The search for a given volume per atom among crystals that contain fluorine

Among 9 crystals that contain fluorine, one with a volume per atom of 23.2 Å³ within 0.4 Å³ is sought. Candidates are calculated one after the other with PBE using VASP.

The following table lists the known mean atomic mass of each candidate.

<table>
<tr><th>candidate</th><th>structure</th><th>mean atomic mass (u)</th></tr>
<tr><td>HfGaN2F</td><td>P-6m2</td><td>59.0</td></tr>
<tr><td>RbNbF3</td><td>cubic perovskite</td><td>47.1</td></tr>
<tr><td>RbAgGeF6</td><td>P3m1</td><td>42.2</td></tr>
<tr><td>CsGaF4</td><td>I-4m2</td><td>46.4</td></tr>
<tr><td>Rb2PtF6</td><td>P-3m1</td><td>53.3</td></tr>
<tr><td>CrSnF6</td><td>R-3</td><td>35.6</td></tr>
<tr><td>CsPbF3</td><td>cubic perovskite</td><td>79.4</td></tr>
<tr><td>CuF2</td><td>P2_1/c</td><td>33.8</td></tr>
<tr><td>Cs4HI2F</td><td>Cmmm</td><td>100.7</td></tr>
</table>

In selecting candidates, use is made of the observation, based on earlier results for crystals that contain fluorine, that a higher mean atomic mass is mostly associated with a larger volume per atom.

As the first candidate, CsGaF4 is calculated, yielding a volume per atom of 21.5 Å³. This value is too low, so a crystal with a higher mean atomic mass is considered next: Rb2PtF6, whose mean atomic mass is 53.3 u. It gives 17.6 Å³. The result for Rb2PtF6 moved away from the target, contrary to the rule of thumb, which shows that the mean atomic mass is not the only factor. Since the result falls short of the target, the next candidate is chosen with a higher mean atomic mass. This is HfGaN2F, with a mean atomic mass of 59.0 u, and its calculation yields 12.4 Å³. This departs from the rule of thumb: the result for HfGaN2F lies further from the target, so factors other than the mean atomic mass must also play a part. Since the result falls short of the target, the next candidate is chosen with a higher mean atomic mass. This is CsPbF3, with a mean atomic mass of 79.4 u, and its calculation yields 23.5 Å³. This crystal is therefore the one that was sought, and the search ends after four runs.